### Finding a wanted minimum direct gap among films with (11-20) faces that contain sulfur

Find one of 12 films with (11-20) faces that contain sulfur whose minimum direct gap is 3.27 eV, within 0.07 eV. You compute the candidates one after another using PBEsol in the unnamed plane-wave code. The following table shows, for each candidate, the mean nearest-neighbour distance that earlier calculations report.

```
candidate          crystal structure   film  mean nearest-neighbour distance (Å)
NaBiS2(11-20)                   R-3m  8.1 Å                               2.6213
Zn4SeS3(11-20)                  P3m1  3.8 Å                               2.2534
Zn4TeSe2S(11-20)                P3m1  4.0 Å                               2.3407
Be3CdSeS3(11-20)                 R3m  3.6 Å                               2.0788
ScTlS2(11-20)               P6_3/mmc  9.3 Å                               2.6090
Zn2SeS(11-20)                   P3m1  3.9 Å                               2.2714
Zn2BeSe2S(11-20)                P3m1  9.5 Å                               2.2449
Ge3TeSeS(11-20)                 P3m1  9.9 Å                               2.5097
In4CdSb4S(11-20)                 R3m  4.5 Å                               2.6770
ZnBeS2(11-20)                    R3m  9.0 Å                               2.1151
Mg4Se3S(11-20)                 P-6m2  4.5 Å                               2.5069
Be4CdSe2S3(11-20)                R3m  5.4 Å                               2.1076
```

Past results for films with (11-20) faces that contain sulfur guide the search. In these crystals a larger mean nearest-neighbour distance mostly means a smaller minimum direct gap. For Be4CdSe2S3(11-20), the first candidate, you obtain 2.31 eV. The value is too low. Next is Be3CdSeS3(11-20), whose mean nearest-neighbour distance of 2.0788 Å is smaller, and the result is 3.25 eV. The value is close enough to 3.27 eV, so this crystal is the answer.